The question addressed here is which biaxial strain in the (0001) plane gives MoS2 (P6_3/mmc) a minimum direct gap of 1.38 eV, with a tolerance of 0.03 eV. The answer is obtained from LDA calculations in FLEUR MaX-R8.1. The crystal structures used in these calculations had previously been relaxed with PBE+D3(BJ). Calculations are available only at the following settings: -3, -1.5, 0, +1.5 and +3 %.

The first run, at 0 %, gives 1.70 eV.
The value exceeds the target, but one run alone does not indicate the direction of change. A second calculation at +1.5 % gives 1.54 eV.
A straight line through the last two runs reaches the target at about +3.0 %. The nearest available setting is +3 %, which gives 1.39 eV.
As this lies within the tolerance, the search terminates here.

The runs described above are listed below in the order in which they were performed.

```
strain (%)  minimum direct gap (eV)
0                              1.70
1.5                            1.54
3                              1.39
```